Screening crystals that contain lead for a target maximum zone-centre phonon frequency without LO shift

The search covers 12 crystals that contain lead for a maximum zone-centre phonon frequency without LO shift of 744.4 cm⁻¹ ± 20.0 cm⁻¹. Each candidate is calculated separately with r2SCAN in the unnamed plane-wave code.

For each candidate, the mean nearest-neighbour distance is available from earlier calculations. The values are as follows.

```
candidate,structure,mean nearest-neighbour distance (Å)
SnPbC2,P3m1,2.22
GePb2C,P3m1,2.43
K2PbAs2,Ibam,2.99
CsRbPb2Br6,Pmn2_1,3.10
GePb2C,P-4m2,2.47
Ca6PbBiN2,Fm-3m,2.65
Si3Ge4Pb,R3m,2.43
ZrTiPb2O6,Pmm2,2.03
PbTiO3,P4mm,1.98
AlCuPbAs2,Pmmm,2.63
SnPbO3,R3m,2.11
SnPb3O,Pm-3m,2.73
```

For crystals that contain lead, earlier results link a larger mean nearest-neighbour distance to a lower maximum zone-centre phonon frequency without LO shift in most cases. This trend guides which candidate comes next.

Candidate one, GePb2C (P3m1), yields 448.5 cm⁻¹. The result is below target. Next is PbTiO3, with a smaller mean nearest-neighbour distance of 1.98 Å, giving 741.3 cm⁻¹. This is close enough to 744.4 cm⁻¹. The crystal sought has been found after two runs.